# The mean nearest-neighbour distance of YSc4GaN6 (P2/m) as a function of strain along [100] under uniaxial stress: locating the target

This part of the work searches over strain along [100] under uniaxial stress for YSc4GaN6 (P2/m) until its mean nearest-neighbour distance matches 2.2370 Å to within 0.0003 Å, using SevenNet-l3i5 calculations in SevenNet. Runs are only possible at 0, +1.5, +3 and +4.5 %.

The first run, at +1.5 %, gives 2.2364 Å.

This falls short of the target, and a single run gives no direction, so we added a run at 0 %. The result is 2.2380 Å. This search finds no suitable setting. The results for 0 % and +1.5 %, which are neighbours, enclose 2.2370 Å without either falling inside the tolerance. +1.5 % gets closest, with 2.2364 Å, and a linear interpolation suggests about +0.9 % would be needed.